**Exercise: the band gap of GeSnTe2 (single layer) as a function of the biaxial strain in its plane**

Problem: at which biaxial strain in its plane does the band gap of GeSnTe2 (single layer) reach 1.021 eV, within 0.020 eV? We answer this with revPBE calculations in PySCF 2.15.1. Before these calculations, all structures were relaxed with a different method, PBEsol. Calculations are available only at the following settings: 0, +1, +2 and +4 %.

At 0 %, the first result is 0.700 eV.

Here the first result is too low, and it came from an extreme setting. That leaves settings on one side only. Taking +1 % next, we obtain 0.838 eV.

A straight line through the last two runs reaches the target at about +2.3 %. The nearest available setting is +2 %, which gives 0.885 eV.

Fitting a straight line to the last two results puts the target at roughly +4.9 %. Running at +4 %, the nearest setting, gives 1.016 eV.

Since this result is within the tolerance of the target, no further run is needed.